At what strain along [1-100] under uniaxial stress does MoB2 (P6_3/mmc) have a volume per atom of 9.19 Å³, within 0.01 Å³? This is determined by calculation, using r2SCAN in VASP. Only the settings 0, +0.75, +1.5 and +2.25 % are available for calculation.

At 0 % the result is 9.14 Å³.

With the current result too low, the search moves to +0.75 %, because stretching a crystal usually gives it more volume. The new value is 9.19 Å³.

This is within tolerance of the target, so the search ends after two runs.